Adjustment of the biaxial strain in its plane for a chosen minimum direct gap of ZrHfSe4 (single layer)

At what biaxial strain in its plane does the minimum direct gap of ZrHfSe4 (single layer) come to 1.527 eV, within 0.020 eV? Calculations with HSE06@PBE in GPAW provide the answer. The structures used here had previously been relaxed with PBE. I could run the calculations only at the following settings: 0, +1, +2 and +3 %.

A first run at 0 % resulted in 1.397 eV. Since the first result, taken at the outermost setting, was too low, only one direction was left to explore. The next run used +1 % and returned 1.531 eV. This is within the tolerance, so the search ended there after two runs. Interpolating between the runs, exactly 1.527 eV would be reached at about +0.97 %.